Finding which of the 16 crystals of three elements has a minimum direct gap of 0.595 eV, within 0.090 eV, meant calculating the candidates one after the other, which I did with LDA in CP2K. For the structures, I took the ones previously relaxed with PBE+D3(BJ).

The mean atomic mass was known beforehand for all candidates, and I have listed it in the table below.

```
candidate,mean atomic mass (u)
InB7N8 (Amm2),19
Mo4Se7S (Cm),81
TiPb9O11 (P4),99
Ga2TeSe (R3m),87
VAsO5 (Pmn2_1),29
In2SeS (P-3m1),85
V2Mo2O11 (R-3m),31
ZrBrN (R-3m),62
AlB7N8 (Imm2),13
AlB5N6 (Amm2),14
Bi4Te3Se3 (Pm),146
MoSeS (P6_3mc),69
Ga3SeS2 (C2/m),59
MgSn5O6 (Cm),59
MgSnO2 (P2_1/m),44
CdSnO2 (P2_1/m),66
```

The choice was guided by earlier results for crystals of three elements, where those with a higher mean atomic mass mostly have a smaller minimum direct gap.

My first choice was TiPb9O11, and its minimum direct gap turned out to be 1.831 eV. Being too high, the result pointed to a crystal with a higher mean atomic mass. That was Bi4Te3Se3, at 146 u, with a result of 0.551 eV. This is therefore the crystal the search was meant to find, reached after two runs.